Matching a target ionisation energy within films that contain sulfur

We calculate the ionisation energy of 10 films that contain sulfur one by one with LDA in VASP until one reaches 7.0 eV within 0.1 eV. All structures have already been relaxed with PBE, and we use them as they are.

The table shows the band gap of every candidate, taken from earlier calculations.

```json
[
  {"candidate": "SnPb4S5(100)", "crystal structure": "I4/mmm", "film": "8.5 Å", "band gap (eV)": 1.1},
  {"candidate": "Al2SeS(100)", "crystal structure": "Pmn2_1", "film": "9.4 Å", "band gap (eV)": 1.0},
  {"candidate": "CdS(110)", "crystal structure": "zinc blende", "film": "18.8 Å", "band gap (eV)": 1.1},
  {"candidate": "PbSnS2(110)", "crystal structure": "Pmc2_1", "film": "14.8 Å", "band gap (eV)": 1.1},
  {"candidate": "Y4CdAs4S(11-20)", "crystal structure": "R3m", "film": "9.0 Å", "band gap (eV)": 1.1},
  {"candidate": "Cu2GeS3(010)", "crystal structure": "Cc", "film": "17.0 Å", "band gap (eV)": 0.3},
  {"candidate": "In2CS(11-20)", "crystal structure": "R3m", "film": "11.5 Å", "band gap (eV)": 0.3},
  {"candidate": "Si2SO3(0001)", "crystal structure": "–", "film": "7 Å, S at the surface", "band gap (eV)": 2.6},
  {"candidate": "Cd3SeS2(11-20)", "crystal structure": "P3m1", "film": "8.5 Å", "band gap (eV)": 1.4},
  {"candidate": "GeSnS2(010)", "crystal structure": "Cm", "film": "7.9 Å", "band gap (eV)": 1.0}
]
```

Earlier results for films that contain sulfur show that those with a larger band gap mostly have a higher ionisation energy, and this guides the choice.

We start with Y4CdAs4S(11-20), which gives 4.7 eV. Too low. We therefore turn to Si2SO3(0001), whose band gap is larger at 2.6 eV, and obtain 7.3 eV. To bring the value down, we take Cd3SeS2(11-20), a crystal with a smaller band gap of 1.4 eV. The result is 6.1 eV. The search ends without a match. The results so far and the rule that guides the search place the wanted crystal at a band gap between 1.4 eV and 2.6 eV, but none of the untried candidates falls in that range. The closest result is that of Si2SO3(0001), at 7.3 eV.